This section looks for the biaxial strain in the (001) plane that brings the density of Zn7HgSe4S4 (Pm) to 5.079 g/cm³ within 0.010 g/cm³. Each run is a PBE calculation in VASP 6.6.1. You can pick from -1, 0, +1 and +2 %, and no other settings are possible for the runs.

At −1 %, our first calculation gives 5.120 g/cm³.

It helps to remember that stretching a crystal usually lowers its density. Our value is too high, so 0 % is the next setting on the right side, and it gives 5.048 g/cm³.

Between −1 % and 0 % there is no further setting to try, and neither of them lands within the tolerance of the target. Of the two, 0 % comes closest with 5.048 g/cm³. If we draw a straight line between the results, 5.079 g/cm³ is reached at about −0.4 %.